# Using the number of layers to bring the band gap of MoSe2 (R3m) to a wanted value

For MoSe2 (R3m), we look for the number of layers at which the band gap comes to 0.75 eV, allowing a deviation of 0.04 eV. Each run uses LDA in GPAW 26.7.0. The crystal structures used here had previously been relaxed with PBE+D3(BJ). Calculations are available only at the following settings: 1, 2, 3 and 4 layers.

We begin at 2 layers and obtain 1.05 eV.

Because the result is too high and one run gives no direction, we add a run at 3 layers, which yields 0.86 eV.

That step went the right way but not far enough, so the next run is at 4 layers, further on. It gives 0.77 eV.

This is within the tolerance, so the search ends.